Search among 8 crystals with the zinc-blende structure for an elastic constant C12 of 154.8 GPa, within 2.0 GPa. Each candidate is calculated separately with MACE-MPA-0, using MACE. For each candidate, the volume per atom is already available from previous calculations:

| candidate | volume per atom (Å³) |
|---|---|
| HgS | 27.1 |
| GaSb | 29.8 |
| AlSb | 29.9 |
| HgTe | 37.1 |
| HgO | 18.7 |
| SiSn | 27.3 |
| SiC | 10.6 |
| HgSe | 31.1 |

For crystals with the zinc-blende structure, earlier results indicate that the elastic constant C12 is mostly lower where the volume per atom is larger. The choice of candidates follows this trend. The first candidate is HgS. Its elastic constant C12 comes out at 43.4 GPa. Since the value is below the target, we move to a smaller volume per atom and take SiC, whose volume per atom is 10.6 Å³. The result is 155.3 GPa. This is the crystal that was looked for. The search took two runs.